## Screening crystals that contain lead for a set elastic constant C44

Candidate by candidate, PET-OMAD-S calculations in UPET 0.3.1 test 15 crystals that contain lead for an elastic constant C44 within 2.0 GPa of 57.7 GPa.

Earlier calculations already give the mean nearest-neighbour distance of each candidate, listed below.

```
candidate	structure	mean nearest-neighbour distance (Å)
HfPbO3	cubic perovskite	2.2248
Cd5PbSe6	P-3m1	2.8343
Si3Pb3N8	P-6	1.8549
Lu3PbC	Pm-3m	2.5644
PbZrO3	cubic perovskite	2.2413
YZnPb	half-Heusler	2.8837
CdPbSe2	R-3m	2.8842
HfPdPb	half-Heusler	2.7567
LaPb3	Cu3Au type	3.4684
CaPb3	Cu3Au type	3.4385
Mg2Pb	antifluorite	2.9559
RbPbI3	cubic perovskite	3.3760
LaAgPb2	P4/nmm	3.1448
CdPb3S4	R-3m	2.8628
SrPb3	Cu3Au type	3.4957
```

Earlier data on crystals that contain lead suggest that the mean nearest-neighbour distance and the elastic constant C44 move apart: a larger mean nearest-neighbour distance mostly comes with a lower elastic constant C44. The choice of candidates follows this.

We begin with LaAgPb2, which gives 17.2 GPa.

Since the value lies below the target, we choose HfPbO3 for its smaller mean nearest-neighbour distance, 2.2248 Å. Its result is 67.6 GPa.

On a straight line, the target sits at a mean nearest-neighbour distance around 2.4055 Å. We pick Lu3PbC, whose mean nearest-neighbour distance of 2.5644 Å comes closest, and obtain 51.5 GPa.

A straight line through the last two results puts the target at a mean nearest-neighbour distance of about 2.4336 Å. Of the remaining candidates, PbZrO3 comes nearest with 2.2413 Å, and it gives 57.3 GPa.

That matches the target of 57.7 GPa, and the search ends after four runs.